The strain along [11-20] under uniaxial stress is sought at which ZnS (R3m) has a minimum direct gap of 2.254 eV within 0.010 eV. Each run is a PBEsol calculation in SIESTA. Settings other than 0, +1.2, +2.4 and +3.6 % are not available.

First run: 0 %, with 2.369 eV. Since the first run, at an extreme setting, came out too high, only the settings on one side remain. Setting +1.2 % follows and gives 2.329 eV. A linear estimate from the last two runs puts the target near +3.5 %. The closest setting available is +3.6 %, which gives 2.229 eV. With the target between the results at +1.2 % and +3.6 %, the next run at +2.4 % gives 2.281 eV. Between the neighbouring settings +2.4 % and +3.6 %, the results pass the target 2.254 eV without either coming within the tolerance. Setting +3.6 % comes closest, with 2.229 eV. By linear interpolation the target would be reached at about +3.0 %.